A search over the pressure for the lattice parameter c of Cu2PBr (P-6m2)

Using PBE+D3(BJ) as run in VASP 6.6.1, calculations are performed for Cu2PBr (P-6m2) at several values of the pressure until its lattice parameter c lies within 0.1000 Å of 17.7973 Å. The calculations are possible at the settings 0, 2, 4 and 6 GPa and at no others.

Starting at 0 GPa, the calculation returns 17.9850 Å. So far the value is too high. Since pressure usually shortens the lattice parameters, the next setting should lie on the side that corrects this, and 2 GPa was chosen. It gave 17.4731 Å. Since the target of 17.7973 Å falls between the results for 0 GPa and 2 GPa, and these are neighbouring settings, no setting in between is available to try. Neither result is within the tolerance, so the search stops here. The better of the two is 0 GPa, with 17.9850 Å, and interpolating linearly gives about 0.7 GPa as the point where the target would be met.